### SiO2 (rutile): finding the thickness of a film with (100) faces that gives the wanted minimum direct gap

The question here is which thickness of a film with (100) faces brings the minimum direct gap of SiO2 (rutile) to 8.42 eV, within 0.02 eV. I ran GLLB-SC in GPAW to find it. The crystal structures were relaxed beforehand with PBE, not with the method used here. The available runs cover 4.2, 8.5, 12.7 and 16.9 Å and nothing in between.

I start at 8.5 Å and get 8.17 eV. That is too low, and one run does not tell me which way to go, so I try 12.7 Å next. It gives 8.12 eV. The value moved the wrong way, so the next run is at 4.2 Å, on the opposite side: 8.42 eV. That is within the tolerance, so I ended the search here after three runs.